We look among 11 crystals of three elements for one whose shear modulus equals 54.08 GPa to within 5.00 GPa. Each candidate in turn receives a PET-MAD-S 1.6 calculation in UPET.

Earlier calculations give the mean nearest-neighbour distance of each candidate, as the following table lists.

| candidate | structure | mean nearest-neighbour distance (Å) |
|---|---|---|
| Ti4NbN5 | R-3m | 2.12 |
| Zr5NbN6 | C2/m | 2.26 |
| TiSi5N8 | I-4 | 1.75 |
| VTlF8 | Amm2 | 1.90 |
| Cs2BrF | P4/mmm | 3.43 |
| InB2N3 | Cmc2_1 | 1.68 |
| InCuTe2 | C2/m | 2.85 |
| Al4As3P | Cm | 2.42 |
| Hf3NbN4 | C2/c | 2.22 |
| SiSn2Pb5 | P3m1 | 2.82 |
| HfMo3N4 | P-6m2 | 2.17 |

The choice of the next candidate follows a trend seen in earlier results for crystals of three elements: a larger mean nearest-neighbour distance mostly comes with a lower shear modulus.

For Hf3NbN4, our first candidate, the calculation yields 128.69 GPa. Since the result exceeds the target, the next candidate has a larger mean nearest-neighbour distance. We take SiSn2Pb5 (2.82 Å) and find 13.81 GPa. From a linear estimate through the last two points, the target requires a mean nearest-neighbour distance near 2.61 Å. The nearest remaining candidate is Al4As3P, at 2.42 Å, which gives 41.69 GPa. Drawing a straight line through the two latest results, we expect the target at a mean nearest-neighbour distance of roughly 2.24 Å. Zr5NbN6, with 2.26 Å, lies nearest among the rest. It yields 115.20 GPa. After four runs, the search ends without a match. The results so far, together with the rule that guides the search, place the wanted crystal at a mean nearest-neighbour distance between 2.26 Å and 2.42 Å, but none of the untried candidates falls in that range. The closest result belongs to Al4As3P, at 41.69 GPa.